To find which of 15 crystals of two elements has a density of 14.8 g/cm³ within 0.3 g/cm³, we run PBEsol calculations in VASP 6.6.1, one candidate at a time. For guidance, the table below gives the known mean atomic mass of every candidate.

| candidate | structure | mean atomic mass (u) |
|---|---|---|
| SiGe3 | R3m | 61 |
| RbO | P-62m | 51 |
| Al7Mo | Pm-3 | 36 |
| Al6Ni | I4/mmm | 32 |
| AgAu | CsCl type | 152 |
| AlCl3 | R-3c | 33 |
| Al3Pb2 | Immm | 99 |
| YCd | CsCl type | 101 |
| FeCo3 | Fm-3m | 58 |
| ZrMo | CsCl type | 94 |
| Ag2O3 | Fdd2 | 53 |
| Rb2O | antifluorite | 62 |
| MgBe7 | P-6m2 | 11 |
| Fe2Pd | Immm | 73 |
| SiS2 | P4_12_12 | 31 |

Looking at earlier results for crystals of two elements, a higher mean atomic mass usually comes with a higher density. The search makes use of this. Our first calculation, for Al3Pb2, yields 7.3 g/cm³. That is too low, so we turn to a crystal with a higher mean atomic mass: AgAu, whose mean atomic mass is 152 u. It gives 15.0 g/cm³. That settles it: this is the crystal the search set out to find.